Finding the thickness of a hydrogen-capped film with (0001) faces that gives Si (P6_3/mmc) a chosen band gap

The question is which thickness of a hydrogen-capped film with (0001) faces brings the band gap of Si (P6_3/mmc) to 0.914 eV, within 0.010 eV. Calculations with PBE in CP2K 2026.2 answer it. Runs are possible only at 9.5, 12.7, 15.9 and 19.1 Å.

Starting at 9.5 Å yields 1.126 eV.

The first setting lay at the edge of the range. The resulting value was too high. The search could only continue in one direction. It continued with 12.7 Å. The value there is 0.987 eV.

The last step went the right way, but not far enough. The next run goes further, to 19.1 Å. It gives 0.856 eV.

The runs at 12.7 Å and 19.1 Å bracket the target. So 15.9 Å, in between, comes next. It gives 0.908 eV.

The value falls inside the tolerance. The search took four runs in all.